Here we search for the pressure at which the volume per atom of CoRuSi4 (P4/mmm) equals 13.39 Å³ to within 0.05 Å³, using PBE in GPAW. The settings we can compute are limited to 0, 4, 8 and 16 GPa.

Our first run is at 0 GPa and gives 14.01 Å³. The value so far is too high. Since pressure lowers the volume per atom, the next setting to try is 8 GPa, which gave 13.42 Å³. This meets the target of 13.39 Å³ within the tolerance, so no further runs are needed.